Locating the biaxial strain in the (001) plane at which MgZn2CdSe4 (Pm) reaches a set minimum direct gap

Using CP2K with PBE, we vary the biaxial strain in the (001) plane for MgZn2CdSe4 (Pm) until its minimum direct gap comes to 1.083 eV, within 0.002 eV. The available runs cover -0.8, 0, +0.8 and +1.6 % and no other settings.

Starting from 0 %, the calculation returns 1.076 eV. The first value is too low, and one point gives no direction. The run at +0.8 % returns 1.063 eV. The straight line through the last two results meets the target at roughly −0.43 %. Running at the nearest setting, −0.8 %, gives 1.082 eV. With this, the target is met and the search is complete.